Among 12 crystals of space group Pm that contain nitrogen, is there one whose band gap comes to 0.9 eV, within 0.1 eV? The band gap of each candidate is worked out in turn, using PBEsol in SIESTA. Here are the candidates alongside their formation energy, as found in earlier calculations.

| candidate | formation energy (eV/atom) |
|---|---|
| Hf5GeN8 | -1.545 |
| AlGaAsN | -0.496 |
| Ti3Si3N8 | -1.460 |
| GaIn3AsN3 | -0.087 |
| Hf3Si3N8 | -1.477 |
| Al3P2N | -0.717 |
| Sc4AlGaIn4N10 | -1.094 |
| HfSi2GeSn2N8 | -0.642 |
| SiGeSnN4 | -0.406 |
| Na2H2IN | -0.513 |
| GaIn3SbN3 | -0.020 |
| Zr3Si3N8 | -1.411 |

For crystals of space group Pm that contain nitrogen, past results indicate that the formation energy and the band gap tend to move in opposite directions. A higher formation energy therefore points to a smaller band gap, which informs the next choice. First up is GaIn3AsN3: its band gap comes out at 0.0 eV. Too low, so we turn to a lower formation energy, choosing Al3P2N (-0.717 eV/atom), which gives 0.4 eV. A linear estimate from the two latest results places the target at about -1.504 eV/atom in formation energy. Hf3Si3N8, at -1.477 eV/atom, is the closest remaining candidate, giving 2.2 eV. From the last two results, the linear estimate is a formation energy of about -0.928 eV/atom. Sc4AlGaIn4N10 comes nearest among those not yet tried, with -1.094 eV/atom, and gives 1.7 eV. That brings the search to a close, empty-handed. Both the rule used to pick candidates and the results in hand indicate that the crystal sought would have a formation energy in the range from -1.094 eV/atom to -0.717 eV/atom. There is, though, no candidate yet to be tried within that range. Across all four runs, the nearest figure was 0.4 eV, for Al3P2N.